Candidates among crystals of space group I4mm with a prescribed formation energy

A crystal with a formation energy of -2.2724 eV/atom, to within 0.0800 eV/atom, is to be found among 11 crystals of space group I4mm. Each candidate is calculated in turn with PBEsol in GPAW.

Listed below, for each candidate, is the mean nearest-neighbour distance as obtained in earlier calculations.

| candidate | mean nearest-neighbour distance (Å) |
|---|---|
| BaSn2PbO6 | 2.1755 |
| NaIrSi3 | 2.5098 |
| AlCuSn | 2.6823 |
| HfNbPb2O6 | 2.1327 |
| Hf2VCN2 | 2.1367 |
| ZrMoSe5 | 2.3965 |
| Cs2SnI5Br | 3.0778 |
| BaIn2CoAg | 2.7593 |
| HfSnPb2O6 | 2.1366 |
| SrPdGe3 | 2.6515 |
| BaAuSi2Ge | 2.7110 |

The choice was guided by earlier results for crystals of space group I4mm, in which the formation energy is mostly higher where the mean nearest-neighbour distance is larger.

For the first candidate, SrPdGe3, a value of -0.6121 eV/atom is found. Since the value is too high, a candidate with a smaller mean nearest-neighbour distance is chosen. HfNbPb2O6 (2.1327 Å) gives -2.2791 eV/atom. The target of -2.2724 eV/atom is matched within the tolerance by this crystal, and the search was closed after two runs.